A search was made for the share of Se replaced by S at which the lattice parameter c of MgSe (NiAs type) equals 6.367 Å to within 0.010 Å, using r2SCAN as implemented in the unnamed code. Calculations are available only at 0, 16.7, 66.7, 83.3 and 100 %, so the search is confined to these settings.

A first run at 83.3 % produces 6.193 Å. To learn how the value responds, a second run at 66.7 % follows the first, too low, result. It gives 6.237 Å.

A linear estimate based on the two most recent runs places the target near 18 %, so the next calculation is made at 16.7 %, the closest available setting. It yields 6.372 Å. This lies within the tolerance, and the search ended there.